Searching crystals that contain lithium for a target Fermi velocity

Target: a Fermi velocity of 8.3 ×10⁵ m/s, within 0.2 ×10⁵ m/s. Candidates: 9 crystals that contain lithium. Method: PBE in Elk 10.4.9, one crystal per run. Before these calculations, all structures had been relaxed with PBEsol.

For each candidate the mean atomic mass is known in advance. The values are as follows.

```
candidate,structure,mean atomic mass (u)
Li3Pt,Fm-3m,54
Li3Zn,Fm-3m,22
Li3Hg,Fm-3m,55
LiAl2Pd,Heusler,42
LiSc,CsCl type,26
Li2AlRh,F-43m,36
Li3Al,I4/mmm,12
LiGa2Pt,Heusler,85
Li3Mg,Fm-3m,11
```

For crystals that contain lithium, previous results indicate that the Fermi velocity mostly rises with the mean atomic mass: a higher mean atomic mass tends to mean a higher Fermi velocity. The choice of candidate follows this trend.

We start with Li3Pt. It gives 6.5 ×10⁵ m/s. Since the value is too low, the next choice is LiGa2Pt, whose mean atomic mass of 85 u is higher. It yields 10.8 ×10⁵ m/s. That is above the target, so the next candidate should have a lower mean atomic mass: Li3Hg, whose mean atomic mass is 55 u. It gives 7.9 ×10⁵ m/s. Result of the search: no match. The values computed so far, read against the search rule, place the required mean atomic mass between 55 u and 85 u. None of the candidates we have not yet tried lies in that range. The value for Li3Hg, 7.9 ×10⁵ m/s, was the closest.